The question was which of 10 crystals of three elements has a transverse speed of sound of 3.5 km/s, within 0.1 km/s. We calculated the transverse speed of sound for one candidate at a time with PET-OMat-S in UPET.

We used the known mean atomic mass of the candidates, listed here.

```
candidate  structure  mean atomic mass (u)
TiCu4W         F-43m                    81
KOs2S6         Fd-3m                    68
Hf3NbSi8        C222                    71
La2Sn5Pb        Pmmm                   135
Ti3TaMn4        Fmmm                    68
Mn3SO6            R3                    29
CuAuSn2         Imm2                   124
Hf3CN2          Cmcm                    96
Al4InN5         Immm                    29
Zn2Ni3Pt        C2/m                    84
```

We used a trend from earlier results for crystals of three elements: those with a higher mean atomic mass mostly have a lower transverse speed of sound.

We started with La2Sn5Pb, which gave 1.9 km/s. The value was below the target. We moved to a lower mean atomic mass and took Zn2Ni3Pt (84 u), which gave 2.3 km/s. Too low. The next candidate, Mn3SO6, had a lower mean atomic mass of 29 u and came out at 3.5 km/s. This was the crystal we were looking for, so the search ended after three runs.